### Finding a desired longitudinal speed of sound among crystals of three elements

This search covers 11 crystals of three elements. We seek a longitudinal speed of sound of 3.34 km/s within 0.06 km/s. Each candidate is calculated in turn with Stillinger-Weber in LAMMPS.

The mean atomic mass is known for every candidate. It is listed below.

```
candidate  structure  mean atomic mass (u)
Hg2TeSe         P3m1                   152
Hg5TeSe4        Imm2                   145
ZnHg4Se5         R3m                   126
Hg3Te2S         P3m1                   148
Hg5Te4Se          Cm                   159
Zn3Se2S        I-4m2                    64
Zn3CdTe4       P-43m                   102
Hg3SeS2        I-4m2                   124
Zn5Te3Se2      I-4m2                    87
ZnHg3Te4       P-43m                   147
ZnHg5Te6        P31m                   153
```

Among crystals of three elements, those with a higher mean atomic mass mostly have a lower longitudinal speed of sound, according to earlier results. The search uses this trend. For Hg5Te4Se, the first candidate, the longitudinal speed of sound is 2.81 km/s. Below the target, the search moves to a lower mean atomic mass and takes Hg5TeSe4 (145 u). This gives 2.97 km/s. Since this is too low, a crystal with a lower mean atomic mass is taken next: Hg3SeS2, with a mean atomic mass of 124 u, which gives 3.41 km/s. A straight line gives about 127 u for the mean atomic mass. Among the remaining crystals, ZnHg4Se5 (126 u) is nearest. The result is 3.23 km/s. The search ended without a match. The results so far and the search rule place the wanted mean atomic mass between 124 u and 126 u. No untried candidate falls in that range. The closest result was that of Hg3SeS2, at 3.41 km/s.